Finding a crystal with a set transverse speed of sound among crystals of four elements

Candidates: 15 crystals of four elements. Target transverse speed of sound: 3.85 km/s, within 0.09 km/s. Method: vdW-DF-cx in SIESTA, one candidate at a time. Each candidate's mean atomic mass is listed below. No calculation is needed for it.

| candidate | mean atomic mass (u) |
|---|---|
| Li2TaSbO6 (R3) | 41.26 |
| Sc2GaInS6 (R3) | 46.68 |
| YPbPS (P4/mmm) | 89.78 |
| NaGa2TlTe4 (I422) | 109.65 |
| BaAlSiH (P3m1) | 48.35 |
| Li2BiSbO6 (R3) | 44.06 |
| GePbSeS (R3m) | 97.72 |
| Sc2AlGaN4 (P4/mmm) | 30.33 |
| LiMgPtSn (F-43m) | 86.26 |
| LiMgPdSn (F-43m) | 64.09 |
| BaSrNb2O6 (Fm-3m) | 50.68 |
| Cd2HgSeS2 (P3m1) | 94.75 |
| Rb2NaYF6 (Fm-3m) | 39.68 |
| Sn2PbSe2S (P3m1) | 105.77 |
| CdSn2Se2S (P3m1) | 89.97 |

Among crystals of four elements, a higher mean atomic mass mostly goes with a lower transverse speed of sound. Earlier results show this. The choice of candidate follows it.

The first candidate is GePbSeS. Its transverse speed of sound comes out at 2.28 km/s. That is too low. The next candidate has a lower mean atomic mass: BaSrNb2O6, at 50.68 u. It gives 3.94 km/s. This is the crystal sought. The search ends after two runs.